The search covers 10 crystals of three elements. Goal: a maximum zone-centre phonon frequency without LO shift of 253.88 cm⁻¹, within 10.00 cm⁻¹. Each candidate is run separately with PET-OMat-S+D3(BJ) in UPET. Known in advance, the mean atomic mass of each candidate is listed below:

```
candidate  structure  mean atomic mass (u)
Y2InN3          Immm                    56
WMo3S8          Imm2                    61
Zn4TeS3        P-4m2                    61
Mg2PBr           R3m                    40
Ga2TeSe        P-6m2                    87
B2PN           P-6m2                    17
In2GeTe        I-42d                   107
Cd8Te7Se        Pmm2                   117
RbCdP         P4/nmm                    76
As4Te3S3          Cm                    78
```

For crystals of three elements, a higher mean atomic mass has mostly come with a lower maximum zone-centre phonon frequency without LO shift in earlier results, and the choice uses this.

The first candidate is Zn4TeS3. Its maximum zone-centre phonon frequency without LO shift comes out as 314.23 cm⁻¹.

To bring the value down, the next candidate has a higher mean atomic mass: RbCdP (76 u). It returns 250.58 cm⁻¹.

The search ends here, after two runs. This crystal is the one sought.